For HfMoCN (P3m1), which biaxial strain in the (0001) plane brings the density of states near the Fermi level to 0.41 states/eV per atom? We accept a result within 0.01 states/eV per atom. Calculations are done with PBEsol, using VASP. Only -1.5, 0, +1.5 and +3 % can be used as settings.

The search begins at 0 %, where the value is 0.35 states/eV per atom. Too low. With one point the direction is unclear. A second run at +1.5 % gives 0.41 states/eV per atom. That is close enough to 0.41 states/eV per atom. We stop here.